For MgGeO3 (Cmcm), which biaxial strain in the (010) plane gives an electronic permittivity of 4.104? A result within 0.010 counts. We find out with PBEsol in the unnamed code. Only a fixed set of settings can be run: -2, -1, 0, +1 and +2 %.

Our first setting is 0 %. It gives 4.020. That is too low. One run does not tell us which way to go, so we try a second setting, −1 %. It gives 3.970. A straight line through the last two runs reaches the target at about +1.7 %. The nearest available setting is +2 %. It gives 4.141. Using a straight line through the last two runs, we expect the target near +1.4 %. The closest setting is +1 %, and it gives 4.077. Neither +1 % nor +2 % gives a result within the tolerance. These two settings sit next to each other, and 4.104 lies between what they give. So there is no setting left to try. The nearest result comes from +1 %: 4.077. Joining the two results with a straight line gives about +1.4 % for the target.